The aim was to find which of 9 iodine-doped crystals had a change in volume per atom of 0.781 %, within 0.080 %. The change in volume per atom was calculated for one candidate at a time with PBE in the unnamed plane-wave code.

Earlier calculations had already given the distance to the site's neighbours of every candidate. These values are listed below.

| candidate | crystal structure | defect | mean distance to neighbours (Å) |
|---|---|---|---|
| Zn3SeS2 | P3m1 | I-doped, cell of 48 atoms | 2.79 |
| Te | P3_221 | I-doped, cell of 27 atoms | 3.33 |
| GeSb2Te4 | R3m | I-doped, cell of 28 atoms | 3.23 |
| HgS | P3_221 | I-doped, cell of 24 atoms | 2.88 |
| HgTe | P3_221 | I-doped, cell of 24 atoms | 3.01 |
| Sb4Te4SeS | P1 | I-doped, cell of 30 atoms | 3.29 |
| TaSnS2 | P6_3/mmc | I-doped, cell of 32 atoms | 2.79 |
| NaSc2AgTe4 | P4/mmm | I-doped, cell of 32 atoms | 3.16 |
| GaCuS2 | Cm | I-doped, −1% biaxial strain in the (10-10) plane, cell of 32 atoms | 2.74 |

Among iodine-doped crystals, earlier results had shown that the change in volume per atom was mostly smaller where the distance to the site's neighbours was larger. The candidates were picked with this in mind.

The search began with I-doped TaSnS2, which gave 2.481 %.

Being too high, the result pointed to a larger distance to the site's neighbours. I-doped NaSc2AgTe4 (3.16 Å) was calculated next and gave 0.959 %.

Drawing a straight line through the last two results gave a distance to the site's neighbours of about 3.20 Å. I-doped GeSb2Te4, at 3.23 Å, was closest among those left and gave 2.931 %.

With I-doped GeSb2Te4, the result moved away from the target despite its distance to the site's neighbours. The rule of thumb did not hold here, and the search went on. Since the value exceeded the target, I-doped Te, with its larger distance to the site's neighbours of 3.33 Å, was taken next, giving 0.822 %.

The crystal sought had been found, after four runs.